This study seeks the pressure that brings the minimum direct gap of Na2PtO6 (R-3) to 1.494 eV, within 0.030 eV, by means of PBEsol calculations with VASP 6.6.1. All calculations were performed on structures previously relaxed at the PBE level. In the present work, only the settings 0, 1.5, 3 and 6 GPa were accessible to calculation.

We begin at 6 GPa, which gives 1.579 eV. A result that is too high at the outermost setting leaves only one direction open. The subsequent run therefore used 3 GPa, for which the value was 1.414 eV. The target of 1.494 eV lies between the results for 3 GPa and 6 GPa, which are neighbouring settings, but neither result falls within the tolerance. The closer of the two is 3 GPa, at 1.414 eV. Linear interpolation between them reaches the target at approximately 4.5 GPa.